The density of SnPbSe2 (R-3m) should come to 7.29 g/cm³, within 0.01 g/cm³. The question is which biaxial strain in the (10-10) plane achieves this, and PET-MAD-S 1.6 calculations in UPET settle it. Runs were possible at a fixed set of values, namely -3.6, -2.4, -1.2 and 0 %.

We start at -2.4 %. The result is 7.20 g/cm³.

The result is too low. Basic physics says that stretching a crystal usually lowers its density. This makes -3.6 % the sensible next setting. It returns 7.29 g/cm³.

With 7.29 g/cm³ at -3.6 %, the target of 7.29 g/cm³ is met. Two runs were needed in all.